**Setting the biaxial strain in the (100) plane to get the target band gap for Ta2MnSnO8 (C2/m)**

My goal was a band gap of 0.894 eV for Ta2MnSnO8 (C2/m), within 0.006 eV, by adjusting the biaxial strain in the (100) plane. I did the calculations in VASP at the PBEsol level. I can't choose the setting freely. The runs can be done at 0, +0.8, +1.6 and +2.4 % and at no other values.

At 0 %, the first result was 0.822 eV. The value from my first run was too low, and that run had used the last setting available in that direction. That left one side only, so I tried +1.6 % and got 0.893 eV. Close enough to the target, so I stopped here.